Finding the biaxial strain in the (10-10) plane that gives Si2SnC3 (P3m1) the wanted minimum direct gap

For Si2SnC3 (P3m1), we look for the biaxial strain in the (10-10) plane at which the minimum direct gap comes to 1.889 eV, allowing 0.030 eV either way. We use LDA in GPAW for each calculation. A different method, PBE, was used earlier to relax the crystal structures. The available settings are -1.2, 0, +1.2 and +2.4 %, and runs can only be done at these values.

We start at 0 % and get 2.409 eV. That is too high, and one run alone does not tell us which way to go, so we make a second run at +2.4 %. It gives 1.887 eV. We have hit the target of 1.889 eV closely enough, so no more runs are needed. In total the search took two runs. Interpolating between the runs, the value would be exactly 1.889 eV at about +2.39 %.